# Picking a crystal with a set surface energy from films with (010) faces that contain antimony

Here the task is to pick, out of 13 films with (010) faces that contain antimony, one whose surface energy is 0.32 J/m², within 0.02 J/m². Each candidate is run separately with MACE-MPA-0 in MACE.

Here is the mean nearest-neighbour distance for each candidate, taken from earlier calculations:

```
candidate         crystal structure    film  mean nearest-neighbour distance (Å)
NiSb2(010)                     Pnnm  15.9 Å                                 2.54
In3SbAsP(010)                  Imm2   6.6 Å                                 2.63
Ga3SbAs2(010)                  Imm2   6.2 Å                                 2.50
CdSb(010)                      Pbca  12.4 Å                                 2.83
GaIn2Sb3(010)                  Imm2  13.8 Å                                 2.76
GaIn2Sb2As(010)                Imm2  13.5 Å                                 2.67
GaAlSb2(010)                     Cm   5.5 Å                                 2.81
Al4InSbAs4(010)                Imm2   6.2 Å                                 2.50
GaIn2Sb2P(010)                 Imm2  13.3 Å                                 2.61
Bi2Sb2Te5Se(010)                 Cm   4.3 Å                                 2.79
Al3SbPN(010)                     Cm   3.6 Å                                 2.04
AlGa4SbAs4(010)                  Cm   8.2 Å                                 2.48
FeSb2(010)                     Pnnm  13.0 Å                                 2.54
```

For films with (010) faces that contain antimony, earlier results suggest that a larger mean nearest-neighbour distance usually comes with a lower surface energy, so the choice follows that trend.

A first run on Al3SbPN(010) yields 0.45 J/m². To bring the value down, AlGa4SbAs4(010) is next, as its mean nearest-neighbour distance is larger (2.48 Å). The result is 0.53 J/m². Here AlGa4SbAs4(010) breaks the rule of thumb, moving away from the target, so more than mean nearest-neighbour distance matters. With the last result too high, GaIn2Sb2As(010) follows (mean nearest-neighbour distance 2.67 Å, which is larger), and it gives 0.38 J/m². From a linear estimate, the target should be near a mean nearest-neighbour distance of 2.75 Å. Among the remaining crystals, GaIn2Sb3(010) (2.76 Å) is closest and gives 0.40 J/m². That moved away from the target for GaIn2Sb3(010), so the rule based on mean nearest-neighbour distance clearly has limits. Since the result is above the target, I picked CdSb(010), with a larger mean nearest-neighbour distance of 2.83 Å, and got 0.31 J/m². With that, the search is over, since this crystal meets the target within tolerance.